Dependence of the density of AlGaSbAs (P3m1) on pressure

The pressure at which the density of AlGaSbAs (P3m1) reaches 4.78 g/cm³, within 0.01 g/cm³, is sought by calculations with PBEsol in VASP. Calculations can be carried out at 0, 0.5, 1 and 1.5 GPa and at no other settings.

A value of 4.74 g/cm³ results from the initial run at 0 GPa. Because pressure raises the density, and the value so far is too low, the search was moved to 1 GPa. A value of 4.82 g/cm³ was found. A straight line through the last two runs reaches the target at about 0.50 GPa. The nearest available setting, 0.5 GPa, gives 4.78 g/cm³. This is within the tolerance, and the search ends after three runs.